## Searching crystals that contain oxygen for a wanted band gap

The question is which of 11 crystals that contain oxygen has a band gap of 2.070 eV, within 0.200 eV. It is answered by calculating the band gap of the candidates one by one, with r2SCAN+D3(BJ) in GPAW. Before these calculations, the crystal structures had been relaxed with PBEsol. For all candidates, the mean atomic mass is known in advance. It is given in the table below.

```
candidate                  mean atomic mass (u)
AlBiO3 (cubic perovskite)                    57
Mg2SiO4 (spinel)                             20
SiO2 (P3_221)                                20
MgAl4CdO8 (F-43m)                            27
Au8SO3 (P-42m)                              138
MgAl2Ga2CdO8 (Imm2)                          33
Si2GeSnO8 (P1)                               31
AlAsO4 (I-4)                                 28
Ga2O3 (R-3c)                                 37
Li2SO4 (Cmcm)                                16
RbLaSn2O6 (P4/mmm)                           56
```

Among crystals that contain oxygen, a higher mean atomic mass has mostly been found together with a smaller band gap in earlier results. The search is guided by this rule.

To begin with, the band gap of Au8SO3 is calculated. It is 0.754 eV.

The result lies below the target. For this reason AlBiO3 is taken next, as its mean atomic mass is lower (57 u). A value of 2.109 eV is obtained.

With 2.109 eV, the result for AlBiO3 lies within the tolerance, so the search is finished.